Selecting from films with (100) faces by ionisation energy

Which of 10 films with (100) faces has an ionisation energy of 5.418 eV, within 0.100 eV? To answer this, we calculate the ionisation energy with r2SCAN in the unnamed code, one candidate at a time. Earlier calculations already give the band gap of each candidate, as listed in the table below.

```
candidate         crystal structure    film  band gap (eV)
Ag2SiSe3(100)                Cmc2_1  18.0 Å            1.4
GaIn4Bi3As2(100)              I-4m2   9.2 Å            0.2
Sr2TaGaO6(100)                 I4/m   8.3 Å            3.6
Ba2Cu2O3(100)                  C2/m  12.9 Å            2.1
Ag2SnSeS2(100)               Cmc2_1   6.1 Å            1.8
Sc2O3(100)                     C2/m  22.5 Å            4.3
LiGeBO4(100)                    I-4   9.0 Å            4.1
GaAlAs2(100)                 Pmn2_1  12.2 Å            1.3
Sc4InN5(100)                   C2/m  13.8 Å            0.0
TeO2(100)                P2_12_12_1  10.7 Å            3.2
```

For films with (100) faces, a larger band gap has mostly gone together with a higher ionisation energy in earlier results. We use this to decide which candidate to try. First we calculate GaIn4Bi3As2(100) and obtain 4.235 eV. That is too low, so the next candidate should have a larger band gap: Ag2SiSe3(100), at 1.4 eV. It gives 5.581 eV. Joining the last two results with a straight line points to a band gap near 1.3 eV. The closest remaining candidate is GaAlAs2(100), at 1.3 eV, which yields 5.402 eV. With this result the search ends: this crystal is the one that was looked for.